Which of the 13 crystals of space group Pm has a formation energy of −0.6938 eV/atom, within 0.0500 eV/atom? We calculate the formation energy of one candidate after another with PBEsol in Quantum ESPRESSO 7.5.

Each candidate has already had its mean nearest-neighbour distance calculated, and these earlier results are summarised below.

```
candidate    mean nearest-neighbour distance (Å)
Ti5Nb2NiSi8                                 2.43
CdSnH2O4                                    1.42
GaIn3SbN3                                   2.15
Ag3Au3Sn2                                   2.87
Al2Ga3InN6                                  1.92
CoIr3Si4                                    2.35
MgCd3Te2Se2                                 2.66
Zr2HfSi3N8                                  1.84
AlIn5SbAs5                                  2.59
Al2GaB5N8                                   1.62
Ca12AsP3N4                                  2.49
ZnCd4HgTe6                                  2.75
AlIn3As3P                                   2.51
```

Since earlier results for crystals of space group Pm show that a larger mean nearest-neighbour distance mostly comes with a higher formation energy, we choose the next candidate with this in mind. The search starts with Zr2HfSi3N8, for which the result is −1.1621 eV/atom. That is too low, so the next candidate should have a larger mean nearest-neighbour distance: CoIr3Si4, with 2.35 Å, which gives −0.6881 eV/atom. With −0.6881 eV/atom, CoIr3Si4 meets the target of −0.6938 eV/atom, and the search ends after two runs.